The aim is to establish the biaxial strain in the (110) plane for which the mean nearest-neighbour distance of NiPt3 (Cu3Au type) lies within 0.005 Å of 2.676 Å. To this end, runs at several settings were made with PBE in Quantum ESPRESSO. The available settings are restricted to -3.6, -2.4, -1.2 and 0 %, and no intermediate values can be computed.

The search begins at -3.6 %, where the value obtained is 2.641 Å. The next run uses -1.2 % and gives 2.707 Å. This setting was chosen because the value so far was too low, and stretching a crystal usually moves its atoms apart.

Drawing a straight line through the two most recent results, one expects the target at roughly -2.3 %. At -2.4 %, the nearest setting to this, the value is 2.674 Å. This result agrees with the target of 2.676 Å within the tolerance, and the search ends after three runs.